## Reaching a target lattice parameter c in TaNbRu2 (P4mm) by adjusting the pressure

The question is at which pressure the lattice parameter c of TaNbRu2 (P4mm) reaches 27.217 Å, within 0.020 Å. Calculations with PET-MAD-S 1.6 in UPET 0.3.1 are used to answer it. Runs can be carried out at 0, 2, 4 and 8 GPa, and at no other setting.

At 8 GPa, the first calculation gives 26.911 Å. The value so far is too low. It is known that pressure usually shortens the lattice parameters. The next run therefore uses 4 GPa, which gives 27.101 Å. A linear estimate from the last two results points to about 1.6 GPa. The closest setting that can be used is 2 GPa. It yields 27.210 Å. This result is within the tolerance. No further run is needed.